Adjusting biaxial strain in the (110) plane to reach a given mean nearest-neighbour distance in SiGe (zinc blende)

At which biaxial strain in the (110) plane does SiGe (zinc blende) have a mean nearest-neighbour distance of 2.436 Å, within 0.001 Å? This is determined with PBE calculations in CP2K. Calculations can be set up at 0, +1.2, +2.4 and +3.6 % and at no other settings.

The search begins at +2.4 %, with a result of 2.445 Å.

Stretching a crystal usually moves its atoms apart. As the value is too high, 0 % is the next setting to try. It gives 2.428 Å.

The last two runs, joined by a straight line, meet the target at roughly +1.1 %. The next run is at +1.2 %: 2.436 Å.

The target is met within the tolerance, which ends the search.

For reference, the runs described above are tabulated below in chronological order.

| strain (%) | mean nearest-neighbour distance (Å) |
|---|---|
| 2.4 | 2.445 |
| 0 | 2.428 |
| 1.2 | 2.436 |